In this exercise, the strain along [001] under uniaxial stress is varied until the volume per atom of Na2AuP (Cmcm) lies within 0.01 Å³ of 21.46 Å³. The volume per atom is calculated with PET-MAD-S 1.6 in UPET. The settings that can be run are -0.5, 0, +0.5 and +1 %, and nothing in between.

Starting at 0 %, the result is 21.54 Å³. So far the result is too high, and it is known that stretching a crystal usually gives it more volume. The search therefore continues with −0.5 % and obtains 21.47 Å³. The target of 21.46 Å³ is now met within the tolerance, and the search is complete.